**Solution: a crystal among point defects in crystals that contain ruthenium with a set substitution energy**

The task is to find, among 12 point defects in crystals that contain ruthenium, one whose substitution energy is 1.967 eV to within 0.090 eV. Each candidate is calculated separately with r2SCAN in the unnamed code. From earlier calculations we know the change in volume per atom of each candidate. These values are collected below.

```
candidate    crystal structure                      defect  change in volume (%)
ThRu2Ge2                I4/mmm  Bi-doped, cell of 25 atoms                 2.747
Al4RhRu3                 Im-3m  Cu-doped, cell of 32 atoms                -0.167
RuP3                       P-1  Te-doped, cell of 48 atoms                 1.880
TiNbRu2                 P4/mmm  Au-doped, cell of 32 atoms                 1.080
Ru                         fcc  Ni-doped, cell of 27 atoms                -0.691
Rh2Ru5                    C2/m  Au-doped, cell of 35 atoms                 0.741
Pt3Ru2                    R-3m  Au-doped, cell of 35 atoms                 0.417
TaRuSb            half-Heusler  Mn-doped, cell of 24 atoms                -0.779
IrRuSi2                 P4/mmm  Ni-doped, cell of 32 atoms                -1.069
Ba4LaRu3O12               C2/m  Mn-doped, cell of 40 atoms                -0.412
Al3Rh2Ru                P4/mmm  In-doped, cell of 24 atoms                 2.229
NbRu3               Cu3Au type  Hf-doped, cell of 32 atoms                 0.542
```

For point defects in crystals that contain ruthenium, earlier results show that change in volume per atom and substitution energy mostly rise together: a larger change in volume per atom usually means a higher substitution energy. The choice follows from this. The first candidate is Hf-doped NbRu3, with a substitution energy of -0.207 eV. Too low. A larger change in volume per atom should help, so the next candidate is In-doped Al3Rh2Ru, with a change in volume per atom of 2.229 %. It gives 1.893 eV. This is the crystal we were looking for, so the search ends here.